Locating the biaxial strain in the (0001) plane that yields a desired effective electron mass for W3MoSe8 (P-6m2)

For W3MoSe8 (P-6m2), we vary the biaxial strain in the (0001) plane until the effective electron mass matches 0.496 mₑ to within 0.005 mₑ, calculated with PBE+D3(BJ) in VASP. The accessible settings are restricted to -3, -2, -1 and 0 %.

At −3 %, the initial calculation yields 0.397 mₑ.

The first run used a setting at one end of the available range and gave a value below the target, so only settings on one side remain. The next run, at −1 %, gives 0.459 mₑ.

A linear estimate from the last two points places the target near +0.2 %. We run the closest setting, 0 %, and obtain 0.499 mₑ.

This value falls inside the tolerance, which concludes the search.